**Locating the strain along [001] under uniaxial stress at which Cs2InAgF6 (Fm-3m) reaches the wanted volume per atom**

We look for the strain along [001] under uniaxial stress that gives Cs2InAgF6 (Fm-3m) a volume per atom of 18.80 Å³, to within 0.02 Å³, using r2SCAN in VASP. The setup allows runs at -3, -1.5, 0, +1.5 and +3 % and at no other settings.

The run at 0 % gives 18.57 Å³. So far the value is too low, and stretching a crystal usually gives it more volume. This points to +3 % as the next setting. It gives 18.79 Å³. This meets the target of 18.80 Å³, so no further runs are needed.